Runs with rigid-ion Morse in LAMMPS 22 Jul 2025 search for the biaxial strain in the (001) plane that brings the mean nearest-neighbour distance of MgZn5O6 (Cm) to 1.9546 Å, within 0.0007 Å. The available settings are -1.6, -0.8, 0, +0.8 and +1.6 %, and nothing in between can be run.

At 0 %, the first result is 1.9620 Å.

Current value: too high. It is known that stretching a crystal usually moves its atoms apart. Accordingly, -1.6 % comes next and gives 1.9549 Å.

Close enough to 1.9546 Å. The search stops after two runs.